**Search over share of Sc replaced by Ti for a set transverse speed of sound of ScRu (CsCl type)**

The question is which share of Sc replaced by Ti brings the transverse speed of sound of ScRu (CsCl type) to 3.075 km/s, within 0.040 km/s. Calculations with PBEsol in Quantum ESPRESSO answer it. Runs are possible only at 0, 25, 50, 75 and 100 %.

Starting at 50 % yields 3.305 km/s. That is too high. The direction is not yet clear, so a second run follows at 75 %. It gives 3.510 km/s. The linear estimate from the last two runs is about 22 %. The closest setting on offer is 25 %. The result is 3.091 km/s. This is within the tolerance. The search ends.